A target density among crystals of space group Imm2

PET-OMat-S calculations in UPET 0.3.1 are run on 12 crystals of space group Imm2, one at a time, until one shows a density of 5.8 g/cm³ within 0.3 g/cm³.

The table lists the known mean atomic mass of every candidate.

| candidate | mean atomic mass (u) |
|---|---|
| Nb2CN | 53 |
| Cu2GeTe3 | 97 |
| Si9Ge | 33 |
| Ga2InAs3 | 80 |
| TaNbWC3 | 82 |
| HfNbMoN3 | 68 |
| Mg2Sn3SeS4 | 61 |
| AlIn4As4P | 82 |
| Ta5NbC2N4 | 90 |
| Lu3CoPt2Bi3 | 178 |
| AlGaInSb3 | 96 |
| YScBN3 | 31 |

The choice follows a trend from earlier results for crystals of space group Imm2: where the mean atomic mass is higher, the density is mostly higher as well.

The search starts with AlGaInSb3, which yields 5.0 g/cm³.

Since the value falls short of the target, we pick Cu2GeTe3, with a higher mean atomic mass of 97 u. Its result is 5.9 g/cm³.

The result meets the target, so this crystal ends the search.